Finding the biaxial strain in the (0001) plane that gives MoTeSe (P3m1) the desired strain normal to the plane

The search described below seeks the biaxial strain in the (0001) plane at which MoTeSe (P3m1) has a strain normal to the plane of -0.79 %, within 0.08 %, with every run done with PET-OMat-S+D3(BJ) in UPET. Runs are available at -1.5, -0.75, +0.75 and +1.5 % and at no other settings, which means the setting in question can only be one of these.

The first run, at +0.75 %, gives -0.40 %. It is known that a crystal that is stretched in a plane usually gets thinner across it. With the current value too high, this pointed the search toward +1.5 %, and the run there gave -0.79 %. This satisfies the tolerance, and the search is complete.